### Finding the biaxial strain in its plane that gives In2SeS (single layer) the minimum direct gap I want

The aim is to locate the biaxial strain in its plane for which the minimum direct gap of In2SeS (single layer) comes to 1.655 eV within 0.010 eV, using PBE+D4 in VASP 6.6.1. Runs are only possible at 0, +0.5, +1 and +1.5 %, so the answer has to come from one of those settings.

The search begins at 0 %, which gives 1.830 eV.

The first run used the setting at the very end of the range, and its result was too high, so the search continued with the settings on the only side left, beginning with +1 %. It gave 1.662 eV.

The result is within the tolerance, which ends the search after two runs.